# Finding the pressure at which ScAgO3 (P6_3cm) reaches a given mean nearest-neighbour distance

Using PET-OMAD-S in UPET 0.3.1, we search for the pressure at which the mean nearest-neighbour distance of ScAgO3 (P6_3cm) lies within 0.0010 Å of 2.0316 Å. In this exercise the calculations can be carried out only at the settings 0, 2, 4 and 8 GPa, so the answer must be chosen from among these values.

A first calculation at 0 GPa yields 2.0378 Å. At this stage the value is too high. It is known that pressure usually brings the atoms closer together, and so the setting 4 GPa should bring the value closer to the target. The run gives 2.0267 Å. From a linear estimate through the last two runs, the target should lie near 2.2 GPa. The closest setting on offer is 2 GPa, which gives 2.0321 Å. This is within the tolerance of the target, so the search ends here.

All of the runs described above appear in the following table, kept in their original order.

```
pressure (GPa)  mean nearest-neighbour distance (Å)
0                                            2.0378
4                                            2.0267
2                                            2.0321
```